Among 10 crystals of space group I-42m, a crystal with a minimum direct gap of 3.472 eV (tolerance 0.100 eV) is sought. Each candidate is calculated separately with PBEsol in VASP 6.6.1. The crystal structures were relaxed beforehand with PBE.

For guidance, the previously known mean atomic mass of each candidate is listed.

```
candidate  mean atomic mass (u)
Ag3PS4                       60
BaSrZr2O6                    50
Li3PS4                       23
Na3PS4                       29
Zn2GeO4                      38
CaIn2Se4                     84
LaLuAl2O6                    46
BaCaZr2O6                    46
In2CdSe4                     94
Zr3HfS8                      59
```

The choice is guided by earlier results for crystals of space group I-42m: in these, the minimum direct gap is mostly smaller where the mean atomic mass is higher. The first candidate is LaLuAl2O6. Its minimum direct gap is 3.779 eV. The value is too high. BaSrZr2O6, with its higher mean atomic mass of 50 u, is calculated next and yields 3.415 eV. The value lies within the tolerance around the target of 3.472 eV, so this crystal is the one sought.